### A crystal with a chosen formation energy from among crystals of four elements

We search 9 crystals of four elements for one with a formation energy of −0.6956 eV/atom (to within 0.1000 eV/atom), calculating candidates one by one with MACE-MPA-0 in MACE 0.3.16. From earlier calculations, the candidates have the following values of volume per atom.

| candidate | structure | volume per atom (Å³) |
|---|---|---|
| Sr2TiRuO6 | P4/mbm | 12.409 |
| SrBiNO2 | I4/mcm | 15.465 |
| HfVCoSi2 | I-4m2 | 14.464 |
| Zn6TeSeS4 | R3 | 22.256 |
| Sr3BAsO3 | P6_3/mmc | 19.719 |
| KYTiO4 | P4/nmm | 13.891 |
| ScAlIn2N4 | I-4 | 14.201 |
| ZrRu2PbO6 | P4/mmm | 12.261 |
| Zr2HfSiO8 | Pmmm | 11.926 |

Since earlier results for crystals of four elements mostly pair a larger volume per atom with a higher formation energy, we choose candidates accordingly.

We start with HfVCoSi2, which gives −0.5575 eV/atom.

To bring the value down, the search moves to a smaller volume per atom and takes KYTiO4 (13.891 Å³), which gives −3.1195 eV/atom.

The value is too low, and ScAlIn2N4, having a larger volume per atom of 14.201 Å³, is therefore examined. It gives −0.7188 eV/atom.

This crystal fits the search, and no further candidates need to be checked.